## How the biaxial strain in the (0001) plane can be chosen to give Ge (P6_3/mmc) a required mean nearest-neighbour distance

We wish to determine the biaxial strain in the (0001) plane that brings the mean nearest-neighbour distance of Ge (P6_3/mmc) to 2.43 Å, to within 0.01 Å. The calculations are made in UPET with PET-OMAD-S. The available settings are limited to -4.5, -3, -1.5 and 0 %, and the answer must be sought among these.

Our starting point is 0 %, which gives 2.45 Å. The current value is too high. From physics we expect the following: stretching a crystal usually moves its atoms apart. Following this, we continue with -1.5 % and obtain 2.43 Å. With this result the target is met within the tolerance. In total the search required two runs.